The task is to find, among 11 films that contain germanium, a crystal with an electron affinity of 3.2 eV, within 0.1 eV. Candidates are calculated one after another with rSCAN in GPAW 26.7.0. The geometries entering these calculations come from an earlier relaxation with PBEsol.

Values of the band gap from earlier calculations are available for all candidates and are listed below.

| candidate | crystal structure | film | band gap (eV) |
|---|---|---|---|
| SiGe(110) | zinc blende | 5.9 Å, H-capped | 1.769 |
| Si2Ge(11-20) | P3m1 | 3.9 Å, H-capped | 2.389 |
| GeTe(11-20) | R3m | 10.4 Å | 0.638 |
| Si3GeC2(010) | Cc | 10.1 Å | 0.162 |
| Ge4Br(111) | – | 13 Å, H-capped, Br at the surface | 0.511 |
| Ge4H(111) | – | 13 Å, H-capped, H at the surface | 0.648 |
| Ge3Sn(11-20) | P3m1 | 6.2 Å, H-capped | 2.030 |
| Mg2Ge(111) | – | 11 Å, Mg at the surface | 0.782 |
| GeS2(110) | I-42d | 9.8 Å | 2.263 |
| BeGeAs2(11-20) | P3m1 | 9.5 Å | 0.607 |
| Mg4Be2Ge3(111) | – | 11 Å, Be at the surface | 0.594 |

The choice is guided by earlier results for films that contain germanium, which show that those with a larger band gap mostly have a smaller electron affinity.

1. Starting with Mg4Be2Ge3(111), the electron affinity is found to be 4.5 eV.
2. The value is above the target, which points to a larger band gap. Accordingly, SiGe(110) (band gap 1.769 eV) is calculated and gives 3.1 eV.

This agrees with the target of 3.2 eV within the tolerance, which identifies the crystal sought after two runs.